### A crystal with the wanted surface energy among films with (10-11) faces

Here is how I searched 10 films with (10-11) faces for a surface energy of 0.746 J/m², within 0.100 J/m². The runs used PET-OMat-S in UPET 0.3.1, one candidate at a time.

Earlier calculations give the mean nearest-neighbour distance for each candidate:

```
candidate           crystal structure    film  mean nearest-neighbour distance (Å)
VCo6Ge6(10-11)                 P6/mmm  11.2 Å                                 2.40
Ag6Au7(10-11)                    R-3m   4.6 Å                                 2.79
B6P(10-11)                       R-3m   9.5 Å                                 1.76
Sb3Te2(10-11)                    R-3m  10.9 Å                                 2.98
Sn4As3(10-11)                    R-3m   3.6 Å                                 2.69
GeBi2Te2Se2(10-11)               R-3m  10.7 Å                                 2.79
Cr7W6(10-11)                     R-3m   8.2 Å                                 2.42
NbB2(10-11)                    P6/mmm  12.5 Å                                 1.98
CaSi2(10-11)                     R-3m   9.7 Å                                 2.60
PdIr(10-11)                      R-3m   4.8 Å                                 2.65
```

The choice follows a trend seen for films with (10-11) faces: where the mean nearest-neighbour distance is larger, the surface energy is mostly lower. The first candidate was PdIr(10-11). Its surface energy came out at 1.845 J/m². That is too high, so I picked a crystal with a larger mean nearest-neighbour distance: Sb3Te2(10-11), at 2.98 Å. It gave 0.266 J/m². That is too low, so I picked a crystal with a smaller mean nearest-neighbour distance: Ag6Au7(10-11), at 2.79 Å. It gave 0.705 J/m². That matches 0.746 J/m² within the tolerance. This is the one. It took three runs.